We want the strain along a shortest lattice vector under uniaxial stress at which Sc2Te3 (single layer) has a maximum zone-centre phonon frequency without LO shift of 248.30 cm⁻¹, give or take 0.40 cm⁻¹, and find it with PET-MAD-S 1.6 in UPET 0.3.1. Only the settings -2, -1, 0, +1 and +2 % are available for runs.

We start at -2 %, which gives 255.23 cm⁻¹. The first run used the setting at one end of the range, and its value came out too high. That leaves only the settings on one side, so -1 % is tried next. It gives 252.77 cm⁻¹.

A straight line through the last two runs reaches the target at about +0.8 %. The nearest available setting is +1 %, which gives 248.35 cm⁻¹. That is within the tolerance, and the search is complete.